## Setting the strain normal to the plane of Si9Ge5 (R3m) through the biaxial strain in the (10-10) plane

Which biaxial strain in the (10-10) plane brings the strain normal to the plane of Si9Ge5 (R3m) to -0.8 % within 0.2 %? Tersoff runs in LAMMPS decide it. The settings are limited to -3, -1.5, +1.5 and +3 %.

Run 1, at +3 %, gives -1.8 %. The result so far is too low, and a crystal that is stretched in a plane usually gets thinner across it. +1.5 % is therefore next and gives -0.9 %. That meets the target of -0.8 % within tolerance after two runs. Search complete.